Calculations with PBE in CP2K are used to find at which share of S replaced by Se the lattice parameter c of CuS2 (Pnnm) comes to 3.77 Å, within 0.01 Å. Runs could be performed at 0, 25, 50, 75 and 100 % and at no other settings.

Starting at 100 %, the value obtained is 3.82 Å. With the first run placed at the extreme end of the range and its result too high, the search could only move in one direction. 50 % was therefore tried next, giving 3.72 Å. On a straight line through the two latest results, the target falls at about 75 %, and the run at 75 %, the nearest available setting, gives 3.77 Å. That result is within the tolerance, and no further runs were needed.